Finding a match for a specified elastic constant C44 among crystals that contain indium

The goal was to identify which of 11 crystals that contain indium has an elastic constant C44 of 53.0 GPa to within 2.0 GPa. For this purpose, the elastic constant C44 was calculated with MACE-MPA-0 in MACE 0.3.16, one candidate after another.

Earlier calculations provide the formation energy for each candidate, and these values are collected in the following table.

```
candidate   structure  formation energy (eV/atom)
Sc3Zn2InO8       R-3m                      -2.698
AlInO3             R3                      -2.315
In4Au          I4_1/a                      -0.117
AlIn2SbAs2      I-4m2                      -0.239
Ti4In2NO        P-3m1                      -1.248
ScMnIn2Ni4       R-3m                      -0.261
AlInBAs3         P3m1                       0.046
InAuSn         I4/mmm                      -0.096
In4NiAg          I422                      -0.036
GaInS3            R32                      -0.479
Sc3InB          Pm-3m                      -0.424
```

Earlier results for crystals that contain indium show that those with a higher formation energy mostly have a lower elastic constant C44, and this trend guided the choice among the candidates. For the first candidate, In4NiAg, we obtain an elastic constant C44 of 10.4 GPa. The value falls short of the target, and we therefore selected AlInO3, whose formation energy of -2.315 eV/atom is lower. Its calculation gives 53.6 GPa. This crystal is therefore the one sought, and the search ended after two runs.